The aim was to find the strain along [0001] under uniaxial stress that brings the transverse strain of AlN (wurtzite) to 0.414 %, within 0.040 %. I calculated it with PBE in GPAW. Only the settings -2, -1, +1 and +2 % are open to calculation here.

At −1 %, the first run gives 0.207 %. So far the value is too low. Since a crystal that is stretched in one direction usually shrinks across it, I moved to −2 %, which gives 0.430 %. The result meets the target of 0.414 % within the tolerance, so the search ends after two runs. An interpolation between the runs gives about −1.93 % for exactly 0.414 %.